The question is this. At which biaxial strain in the (110) plane does the density of C (diamond) reach 3.704 g/cm³, within 0.020 g/cm³? Calculations with LDA in CP2K 2026.2 will answer it. Only the settings -3, -1.5, 0, +1.5 and +3 % can be computed. Values between them are not available.

The search starts at 0 %, which gives 3.615 g/cm³. So far the result is too low. It is known that stretching a crystal usually lowers its density. The search therefore moves to -1.5 %. The value there is 3.717 g/cm³. The run at -1.5 % gives 3.717 g/cm³, which meets the target of 3.704 g/cm³. This required two runs. An interpolation between the runs places the exact value of 3.704 g/cm³ at about -1.31 %.